Which of these 16 crystals of four elements has a volume per atom of 30.157 Å³, within 0.700 Å³? We find out by calculating volume per atom for one candidate after another with r2SCAN+rVV10 in VASP. Here's the mean atomic mass of each candidate, which we already know:

| candidate | structure | mean atomic mass (u) |
|---|---|---|
| Ca2SnPBr3 | P4/mmm | 67.1 |
| Hf3Ge2Pb3C4 | P3m1 | 112.5 |
| ScInGe2Te5 | P3m1 | 104.8 |
| ScGe2SbS5 | P3m1 | 52.5 |
| NaHf2BiO6 | Fm-3m | 68.5 |
| LiHf2BiO6 | Fm-3m | 66.9 |
| MgCdHgTe3 | P3m1 | 120.0 |
| Cr2TeI2O | Pmm2 | 83.6 |
| Ga2InSbP2 | P3m1 | 73.0 |
| LaHfNO2 | Pmma | 72.7 |
| Al2B4PN5 | Cm | 16.5 |
| ReMoSe2S2 | P3m1 | 84.0 |
| MgHgW2O8 | P2 | 60.0 |
| Ag2PbSbI | P3m1 | 134.3 |
| Sc2GaInN4 | Cmmm | 41.3 |
| Ni2P2Se3S3 | R3 | 51.2 |

Here's a helpful pattern: among crystals of four elements, the mean atomic mass and the volume per atom tend to rise together. A higher mean atomic mass mostly means a larger volume per atom.

Our first calculation is for ScInGe2Te5, and it gives 28.942 Å³. Too low. Next is Hf3Ge2Pb3C4, whose mean atomic mass is higher at 112.5 u, and it gives 19.749 Å³. So Hf3Ge2Pb3C4 took us further from the target, even though mean atomic mass said otherwise. Mean atomic mass is only a rough guide, and the search continues. Since the result is below the target, we pick Ag2PbSbI with its higher mean atomic mass of 134.3 u. That gives 29.720 Å³. That's within the tolerance of the target, so we have found our crystal.